This search looks for the biaxial strain in the (001) plane at which Nb3Al (Pm-3n) has a mean nearest-neighbour distance of 2.673 Å, within 0.003 Å. Each run uses CHGNet 0.3.0 in the chgnet package. Runs are available only at -3, -2, -1 and 0 %.

Starting at 0 %, the calculation gives 2.682 Å. The last result was too high. The next setting was chosen on the side indicated by a known effect. That effect is that stretching a crystal usually moves its atoms apart. With −1 %, the value is 2.668 Å. No setting meets the target of 2.673 Å. The two neighbouring settings −1 % and 0 % give results on either side of it. Both miss the tolerance. The best available setting is −1 %, which gives 2.668 Å. Linear interpolation puts the target near −0.6 %.